This section determines the biaxial strain in the (0001) plane at which Hf2Si3C5 (R3m) has a density of 6.349 g/cm³, within 0.010 g/cm³, using PET-OMat-S in UPET 0.3.1. At present, runs can be set up at 0, +1, +2 and +3 % only.

With the first setting, +3 %, the value is 6.271 g/cm³. Because stretching a crystal usually lowers its density, a value that is too low calls for a move toward +2 %. The run there gives 6.356 g/cm³. With this, the search is complete after two runs.